Worked exercise: using PET-OMat-S in UPET, determine the biaxial strain in the (001) plane for which the mean nearest-neighbour distance of La2Ga4FeNi (Amm2) equals 2.638 Å to within 0.001 Å. We are restricted to the settings 0, +1.2, +2.4 and +3.6 %, since runs are possible at these and at no others.

We begin at 0 % and obtain 2.646 Å. The opening run, at an extreme setting, gave too high a value. That leaves settings on a single side. Next is +1.2 %, with a result of 2.645 Å. Since the last step helped without reaching the target, we carry on to +2.4 % and find 2.638 Å. We are within the tolerance, so the search is complete.